### Finding the biaxial strain in its plane at which ZnCl2 (single layer) reaches a target ionisation energy

Question: at which biaxial strain in its plane does the ionisation energy of ZnCl2 (single layer) reach 7.78 eV, within 0.01 eV? Calculations with PBEsol+U in VASP 6.6.1 answer it. Runs are possible only at -0.75, 0, +0.75 and +1.5 %.

We start at 0 % and get 7.83 eV. The value lies above the target, and a single point gives no direction. We therefore try +1.5 % and get 7.92 eV. A straight line through the last two runs reaches the target near -0.83 %. The nearest available setting is -0.75 %, which gives 7.78 eV. That is within the tolerance. The search ends after three runs.